### Working out the pressure needed for a given bulk modulus in Pt (fcc)

We used UPET 0.3.1 with PET-OMAD-S to work out which pressure gave Pt (fcc) a bulk modulus of 279.02 GPa, allowing 3.00 GPa either way. Only the settings 0, 2.5, 5 and 10 GPa are admissible for the calculations.

Our first try was at 0 GPa, which came out at 263.57 GPa. That first run, at the outermost setting, gave a value that was too low. Nothing lay past it, so we went the other way to 5 GPa, and the result was 292.03 GPa.

Going by a straight line through the two latest results, the target sat at roughly 2.7 GPa. The closest setting on offer was 2.5 GPa, which came out at 278.71 GPa. The run at 2.5 GPa gave 278.71 GPa, which met the target of 279.02 GPa. In all we had made three runs.